Which of the 15 crystals that contain indium reaches a mean nearest-neighbour distance of 2.741 Å, within 0.020 Å, follows from calculations with SevenNet-l3i5 in SevenNet 0.13.0, run for one candidate at a time. For every candidate, the mean atomic mass is already known and appears in the table.

| candidate | mean atomic mass (u) |
|---|---|
| Al2Ga2InAs5 (Cm) | 68.3 |
| Al2InSb2As (P3m1) | 81.2 |
| In2CuAgSe4 (I-4) | 89.6 |
| InAg2AsO4 (I-42m) | 58.7 |
| Ga4InSb5 (R3m) | 100.3 |
| ScAlInN3 (Imm2) | 38.1 |
| Ga3InAs2N2 (Pm) | 62.7 |
| Ta6InSn (Pm-3) | 164.9 |
| InCoAu2 (P3m1) | 141.9 |
| GaInAsP (P3m1) | 72.6 |
| Sc3Al2InN6 (Cm) | 32.3 |
| Sc3In5N8 (P222) | 51.3 |
| GaIn2SbP2 (P3m1) | 80.5 |
| NaInO2 (P4mm) | 42.5 |
| NbMnInCo (F-43m) | 80.4 |

Earlier results for crystals that contain indium show that those with a higher mean atomic mass mostly have a larger mean nearest-neighbour distance. This guides the choice of candidates.

The first result, for NbMnInCo, is 2.676 Å. Since the value lies below the target, the search picks In2CuAgSe4, whose mean atomic mass of 89.6 u is higher. It gives 2.530 Å. Contrary to the rule of thumb, the value for In2CuAgSe4 lies further from the target, so other factors besides the mean atomic mass play a part. Since the value lies below the target, the search picks Ga4InSb5, whose mean atomic mass of 100.3 u is higher. It gives 2.702 Å. The value is too low, so InCoAu2, with a higher mean atomic mass of 141.9 u, comes next and gives 2.755 Å. The crystal therefore fits the target, which ends the search.